Using rSCAN in VASP, the minimum direct gap of 10 crystals of space group P3m1 that contain selenium is calculated one at a time until one comes to 0.91 eV, within 0.05 eV. Before these calculations, the structures had been relaxed with PBEsol. Here are the candidates with their mean atomic masses, which are known in advance:

```
candidate    mean atomic mass (u)
Zn2TeSe                     84.33
Be2Cd4Se3S3                 66.73
Zn2SeS                      60.45
Cd4Hg2Se3S3                 98.66
Zn2HgTe2Se                 110.92
ZnHgSeS                     94.25
Sn2PbTe2Se                 129.80
Cd2SeS                      83.96
Cd2HgSeS2                   94.75
Ge2SnSe3                    83.48
```

What helps here is that, for crystals of space group P3m1 that contain selenium, earlier results show a higher mean atomic mass mostly going with a smaller minimum direct gap. I picked candidates on that basis.

1. The first candidate was Zn2HgTe2Se, with a minimum direct gap of 0.21 eV.
2. Since the result is below the target, I moved to a lower mean atomic mass and took Cd2SeS (83.96 u), which gave 1.07 eV.
3. A straight line through the last two results puts the target at a mean atomic mass of about 88.98 u. Of the candidates left, Zn2TeSe comes nearest, at 84.33 u, and it gave 1.04 eV.
4. The result lies above the target. The next candidate was ZnHgSeS, with a higher mean atomic mass of 94.25 u, and it gave 0.27 eV.

After four runs, the search has come up empty. Going by the results so far and the rule we used to steer it, the crystal we want should have a mean atomic mass between 84.33 u and 94.25 u, but none of the remaining candidates falls in that range. The closest we got was Zn2TeSe, at 1.04 eV.